Setting the electron affinity of BeO (P4_2/mnm) by variation of thickness of a film with (101) faces

Target for this series: an electron affinity of 1.27 eV for BeO (P4_2/mnm), within 0.01 eV, by adjusting the thickness of a film with (101) faces. Calculations are done with HSE06 in the unnamed plane-wave code. Only the settings 4.6, 7, 9.3 and 11.6 Å were available for the calculations.

The first run, at 4.6 Å, gave 1.40 eV. Because the first run was made at the extreme setting and its result was too high, the search can proceed in one direction only. The run at 9.3 Å followed and gave 1.21 eV. The target is enclosed by the runs at 4.6 Å and 9.3 Å. A run at 7 Å, which lies between them, gave 1.27 eV. The target is thus met within the tolerance, and the search concludes.